The question is this. At which biaxial strain in its plane does the electron affinity of PbBr2 (single layer) reach 4.380 eV, within 0.010 eV? Calculations with PBEsol in GPAW will answer it. Runs are possible at 0, +1.2, +2.4 and +4.8 %, and at no other setting.

The search starts at 0 %, which gives 4.261 eV. The value from the first run is too low. That run used the outermost setting, so nothing lies further in that direction. We therefore turn to +1.2 %, and obtain 4.322 eV. On a linear estimate, the target lies at about +2.3 %. The nearest setting we can use is +2.4 %. There the value is 4.375 eV. The result is close enough to 4.380 eV. The search is complete after three runs.